We look for the biaxial strain in the (010) plane at which Ti2N2O (Cmc2_1) has an in-plane stress of 0.94 GPa, within 0.20 GPa, and run SevenNet-l3i5 calculations in SevenNet 0.13.0 to find it. For this question, the data set offers runs at -1.5, -0.75, +0.75 and +1.5 % and nowhere else.

We start at +1.5 % and obtain 2.13 GPa. The value so far is too high. Since more stretching needs more tensile stress, the search moves to +0.75 %, which gives 0.99 GPa. This lies within the tolerance, so the search stops.